Which of 12 crystals of space group R3m has a density of 4.368 g/cm³, within 0.200 g/cm³? This is found by calculations with r2SCAN in the unnamed code, one candidate at a time. The table below gives the known mean atomic mass of every candidate.

| candidate | mean atomic mass (u) |
|---|---|
| ZrHf2SiO8 | 50.36 |
| TaCu3Se3S | 80.07 |
| Al5As2P2N | 36.07 |
| GaIn2As2P5 | 60.41 |
| Si3SnO8 | 27.58 |
| Hg5Te2Se2S | 144.82 |
| Cu4Se3C4SN4 | 39.20 |
| V2AlC | 35.22 |
| InAlSb2 | 96.33 |
| HfVMoC2 | 69.88 |
| ZnO | 40.69 |
| Al4GeC2 | 29.23 |

For crystals of space group R3m, earlier results indicate that mean atomic mass and density mostly rise together. The candidates are chosen with this in mind.

For Cu4Se3C4SN4, taken first, a density of 3.451 g/cm³ is found. Too low a value is found. Next comes GaIn2As2P5, whose mean atomic mass is higher, at 60.41 u. The result is 4.318 g/cm³. The crystal sought has therefore been found.